### Tuning the density of Hf3NbC4 (Pm-3m) by pressure

The question is at which pressure the density of Hf3NbC4 (Pm-3m) reaches 12.22 g/cm³, within 0.03 g/cm³. We answer it with LDA calculations in the unnamed plane-wave code. For this question, the choice is limited to 0, 4, 8 and 16 GPa, since those are the only settings at which runs are possible.

Run 1 is at 0 GPa and yields 12.06 g/cm³. At this point the result is too low. It is known that pressure raises the density. Following that, the next run uses 8 GPa, and the value there is 12.39 g/cm³. From a linear estimate through the last two points, the target should be reached at roughly 3.9 GPa. Running at the nearest setting, 4 GPa, gives 12.22 g/cm³. That result is close enough to the target, and the search ends.